Here I determine the pressure at which GaB3As2N2 (Pmm2) reaches a lattice parameter c of 5.516 Å, within 0.002 Å, by calculation with rVV10 in the unnamed code. Runs are only possible at 0, 2, 4 and 6 GPa.

At 0 GPa I obtain 5.529 Å. 2 GPa is the next setting I try, because the value is too high and pressure usually shortens the lattice parameters. It yields 5.516 Å. I am now within the tolerance of the target and stop after two runs.